## Crystals that contain sodium screened for bulk modulus

I used PW91 in SIESTA to find which of 9 crystals that contain sodium reaches a bulk modulus of 30.62 GPa. The tolerance was 1.00 GPa, and each run covered one candidate.

Each candidate's mean nearest-neighbour distance is known from earlier calculations, as follows:

```
candidate             mean nearest-neighbour distance (Å)
Cs2NaInF6 (Fm-3m)                                    2.37
NaLiNb2O6 (R3)                                       1.97
Na3BrCl2 (P-6m2)                                     2.89
Na3CuBr4 (P-43m)                                     2.62
Na3LiBr4 (P-43m)                                     2.71
NaLiS (half-Heusler)                                 2.70
Na3CuI4 (P-43m)                                      2.81
Na3CuCl4 (P-43m)                                     2.49
Na3LiI4 (P-43m)                                      2.95
```

The choice was guided by earlier results for crystals that contain sodium. In those, a larger mean nearest-neighbour distance mostly came with a lower bulk modulus.

Na3LiBr4 came first. Its bulk modulus is 14.07 GPa. That is too low. So the next candidate has a smaller mean nearest-neighbour distance: Na3CuCl4, at 2.49 Å. It gives 25.96 GPa. A straight line through the last two points suggests a mean nearest-neighbour distance of about 2.40 Å. So I took Cs2NaInF6, at 2.37 Å, the closest remaining match. That gives 37.96 GPa. The short answer is that the search found nothing. In total it took three runs. Based on what we computed and on the search rule, the mean nearest-neighbour distance we need lies between 2.37 Å and 2.49 Å. I went through the candidates we had not tried yet. None of them has a mean nearest-neighbour distance in that range. The best we got was 25.96 GPa, for Na3CuCl4.